Screening crystals that contain scandium for a prescribed effective hole mass

A crystal with an effective hole mass of 0.72 mₑ within 0.06 mₑ is sought among 11 crystals that contain scandium. The calculations, performed one candidate at a time, employ AM05 in SIESTA. The crystal structures were relaxed beforehand with r2SCAN. Previously calculated values of the band gap are available for all candidates and are reported in the table that follows.

| candidate | structure | band gap (eV) |
|---|---|---|
| YScInN3 | Imm2 | 1.08 |
| LaScO3 | P3m1 | 3.53 |
| La2ScAlO6 | P-6m2 | 3.21 |
| YScBN3 | Imm2 | 0.76 |
| LaScB2S6 | R-3 | 1.83 |
| YScGaN3 | Imm2 | 0.80 |
| LaSc3O6 | Imm2 | 3.52 |
| Lu2YSc3O9 | P3m1 | 3.33 |
| LaScB2Te6 | R-3 | 0.80 |
| YScAlN3 | Imm2 | 0.42 |
| ScAlGaInAs4 | Pm | 0.70 |

Within crystals that contain scandium, a larger band gap has mostly been found together with a larger effective hole mass in previous results, and this observation informs which candidate is examined next. We begin with La2ScAlO6, for which the effective hole mass comes out as 2.30 mₑ. The value lies above the target. The next candidate, YScAlN3, has a smaller band gap of 0.42 eV and gives 0.38 mₑ. With the result too low, YScInN3 is selected for its larger band gap (1.08 eV). Its calculated value is 0.60 mₑ. The value lies below the target. The next candidate, LaScB2S6, has a larger band gap of 1.83 eV and gives 0.68 mₑ. This crystal is therefore the one sought, and the search ends after four runs.